How the band gap of BaTiO3 (cubic perovskite) responds to biaxial strain in the (110) plane

We seek the biaxial strain in the (110) plane for which the band gap of BaTiO3 (cubic perovskite) equals 1.809 eV within 0.010 eV. The calculations are done with PBE using GPAW 26.7.0. Before these calculations, all structures had been relaxed with PBEsol. The set of possible settings was limited to -4.5, -3, -1.5 and 0 %.

We begin at 0 %. The result is 1.833 eV. Since the first setting lies at one end of the range, a result that is too high leaves only one side open. The search moves to -3 %. This run gives 1.741 eV. The results at -3 % and 0 % bracket the target. So -1.5 %, which lies in between, is tried next. The result is 1.803 eV. The result is within the tolerance. No further runs are needed. The exact target of 1.809 eV would lie at roughly -1.20 %, by interpolation between the runs.